Take 9 crystals of space group R3m. We look for a transverse speed of sound of 1.71 km/s, with a tolerance of 0.10 km/s. We calculate one crystal after another with PET-OMAD-S in UPET.

Before any run, we have the mean atomic mass of each candidate. It is listed below.

| candidate | mean atomic mass (u) |
|---|---|
| MgCdSe2 | 73.7 |
| ZnCd4Te5 | 115.3 |
| In5As2PN2 | 78.3 |
| InBAsN | 53.6 |
| In4SbP3 | 84.2 |
| ScVNO | 31.5 |
| AlB3As2P2 | 33.9 |
| ZnInSbTe | 107.4 |
| AlBAsN | 31.7 |

Earlier results give us a hint for crystals of space group R3m. Those with a higher mean atomic mass mostly have a lower transverse speed of sound. We let this guide the choice.

1. The search begins with AlB3As2P2. Its transverse speed of sound is 4.53 km/s.
2. Above target. We go to ZnInSbTe, with its higher mean atomic mass of 107.4 u, and get 1.98 km/s.
3. Draw a straight line through the last two results. It puts the target at a mean atomic mass of about 115.2 u. Of the crystals left, ZnCd4Te5 comes nearest, at 115.3 u. It gives 1.62 km/s.

This is close enough to 1.71 km/s. So this crystal is the one we wanted.